We had 10 crystals that contain hafnium and wanted one with a mean nearest-neighbour distance of 2.238 Å, give or take 0.010 Å. Each candidate took its own SevenNet-l3i5 calculation in SevenNet 0.13.0, one after the other.

This was the mean atomic mass we already knew for each candidate:

| candidate | structure | mean atomic mass (u) |
|---|---|---|
| Hf2SnPb3O9 | P4/mmm | 83 |
| ZrHf2GeO8 | Amm2 | 54 |
| HfMoSiC | R3m | 79 |
| HfTa2Nb3N6 | Amm2 | 75 |
| HfNbPb2O6 | I4/m | 78 |
| HfV2C3 | C2/m | 53 |
| HfPdSi | Pnma | 104 |
| Zr2HfO6 | Immm | 51 |
| BaHf2SnO6 | Pmm2 | 71 |
| MgHf2O5 | Cmcm | 58 |

Earlier results for crystals that contain hafnium showed that those with a higher mean atomic mass mostly had a larger mean nearest-neighbour distance. We used that to guide the choice. Our first calculation was for ZrHf2GeO8 and gave a mean nearest-neighbour distance of 1.963 Å. With the result below the target, we chose Hf2SnPb3O9, which had a higher mean atomic mass at 83 u, and got 2.238 Å. That result met the target, and we were done after two runs.